This section looks for the biaxial strain in the (0001) plane that brings the density of ZrVSe2S2 (P-3m1) to 4.872 g/cm³ within 0.020 g/cm³. Each run is a rev-vdW-DF2 calculation in VASP 6.6.1. You can pick from -2, -1, 0, +1 and +2 %, and no other settings are possible for the runs.

Starting at 0 %, we obtain 4.763 g/cm³. A value that is too low has to be corrected, and because stretching a crystal usually lowers its density, the correction means going to −2 %. That run gives 4.917 g/cm³.

A straight line through the last two runs reaches the target at about −1.4 %. The nearest setting available is −1 %, which gives 4.840 g/cm³. Here the search runs out of settings. 4.872 g/cm³ lies between what −2 % and −1 % give, but both results are outside the tolerance. The nearer one comes from −1 %, with 4.840 g/cm³. A straight line between the two results suggests about −1.4 % as the setting that would reach the target.